## Volume per atom of Zr2Hf3Ti2Si5 (C2) as a function of pressure

Goal: the pressure where Zr2Hf3Ti2Si5 (C2)'s volume per atom comes to 17.236 Å³, within 0.040 Å³. Calculations are done with r2SCAN in VASP. The available settings are 0, 1.5, 3, 4.5 and 6 GPa, and no others.

At 0 GPa, the first run gives 17.618 Å³. At this point the value is too high. The next setting follows from a known fact: pressure lowers the volume per atom. So we take 1.5 GPa. This gives 17.414 Å³. From the last two runs, a straight line puts the target at about 2.8 GPa. The nearest setting is 3 GPa. There we get 17.221 Å³. This is within the tolerance of the target value. We stop here after three runs.